One candidate at a time, the estimated Vickers hardness of 14 crystals that contain arsenic is calculated with PET-OMat-S in UPET until one lies within 0.20 GPa of 7.39 GPa. Earlier calculations give the mean nearest-neighbour distance of each candidate, as listed below.

```
candidate          mean nearest-neighbour distance (Å)
Al5GaAsPN4 (P3)                                 1.9941
Ga4SbAs2P (R3m)                                 2.4777
Al5GaAsP5 (Pmm2)                                2.3905
Al2In4As3P3 (Cm)                                2.5213
Ga8SbAs2P5 (R3m)                                2.4127
Ga3As2N (I-4m2)                                 2.2740
AlGa4AsP4 (Imm2)                                2.3973
Al4SbAs2P (Pm)                                  2.4667
In4Sb2AsP (R3m)                                 2.7128
Al4GaAs5 (Imm2)                                 2.4827
Ga2In2SbAs3 (R3m)                               2.5837
In2AsP (R3m)                                    2.6071
Ga3InAs2N2 (P3m1)                               2.1947
Ga4In2As3P3 (Cm)                                2.4534
```

The choice draws on earlier results for crystals that contain arsenic: those with a larger mean nearest-neighbour distance mostly show a lower estimated Vickers hardness.

The first candidate is AlGa4AsP4, with an estimated Vickers hardness of 7.07 GPa. This is too low, so a crystal with a smaller mean nearest-neighbour distance is next: Al5GaAsP5, with 2.3905 Å. It gives 6.94 GPa. Moving away from the target, the result for Al5GaAsP5 goes against the rule of thumb, and the mean nearest-neighbour distance is evidently not all that counts. The search goes on. With the result too low, Ga3As2N is chosen for its smaller mean nearest-neighbour distance of 2.2740 Å. It yields 7.29 GPa. This crystal is the one the search was looking for, found after three runs.